Finding the biaxial strain in the (110) plane at which TaW3 (Pm-3n) reaches a target volume per atom

For TaW3 (Pm-3n), the biaxial strain in the (110) plane is sought at which the volume per atom equals 16.66 Å³ to within 0.04 Å³. The runs use EAM in LAMMPS. Calculations can be done at -2, -1, 0, +1 and +2 % and at no other setting.

The first value, obtained at -2 %, is 16.32 Å³. It is known that stretching a crystal usually gives it more volume. With the current value too low, the search continues at 0 %, which yields 16.69 Å³. This is within the tolerance, and the search ends. Interpolation between the runs places an exact value of 16.66 Å³ at about -0.16 %.